This search uses PET-OMAD-S in UPET to calculate the mean nearest-neighbour distance of 9 crystals of space group Fm-3m that contain platinum, one at a time, until one comes to 2.785 Å within 0.008 Å.

Already known for all candidates is the mean atomic mass, listed below.

```
candidate  mean atomic mass (u)
CuPt7                     178.6
LiPt7                     171.6
Rb2PtCl6                   64.3
Pt7Sb                     185.9
Cu3Pt                      96.4
AuPt7                     195.3
Cu6AuPt                    96.7
Cs2PtBr6                  104.5
ZnPt6Sn                   169.3
```

In earlier results for crystals of space group Fm-3m that contain platinum, a larger mean nearest-neighbour distance mostly came with a higher mean atomic mass, so the mean atomic mass serves as a guide.

First up is CuPt7, which gives 2.743 Å. The result is below the target. Moving to a higher mean atomic mass, we try AuPt7 (195.3 u), which gives 2.782 Å. That is a match, which ends the search after two runs.